# Searching among crystals of space group Cm that contain nitrogen for a target band gap

This section identifies a crystal among 10 crystals of space group Cm that contain nitrogen whose band gap equals 0.8 eV within 0.1 eV. Each candidate is calculated in turn with r2SCAN in VASP. The crystal structures come from a prior relaxation with PBEsol.

The table below lists the mean atomic mass, which we know in advance for all candidates.

| candidate | mean atomic mass (u) |
|---|---|
| Al3Ga3AsN5 | 36 |
| Al3Ga3PN5 | 33 |
| AlGaIn3N5 | 51 |
| Al2GaBN4 | 24 |
| Y3Sc2InN6 | 46 |
| Al3Ga3SbN5 | 40 |
| Ga2SbN | 69 |
| Y3Sc4N7 | 39 |
| AlInB4N6 | 22 |
| Hf2Ti2NbN5 | 62 |

The choice of candidates follows a trend seen in earlier results for crystals of space group Cm that contain nitrogen. In these, a higher mean atomic mass usually comes with a smaller band gap.

Ga2SbN comes first, with a calculated band gap of 0.0 eV.

A lower mean atomic mass should raise the result, so we calculate Hf2Ti2NbN5, with 62 u, and find 0.0 eV.

The value falls short of the target. We therefore choose AlGaIn3N5, whose mean atomic mass is lower at 51 u, and obtain 0.8 eV.

This makes it the crystal sought, and the search stops here.